This search sought the share of Ag replaced by Cu giving ScAg (CsCl type) a mean nearest-neighbour distance of 2.86 Å, within 0.01 Å. All runs used PBEsol with VASP. Runs were possible only at 0, 25, 50, 75 and 100 %.

Run 1 was made at 75 % and gave 2.82 Å. Since the result was too low and the direction was not yet known, a run at 50 % was added. It returned 2.86 Å. The result fell inside the tolerance, so no further runs were made. The search took two runs.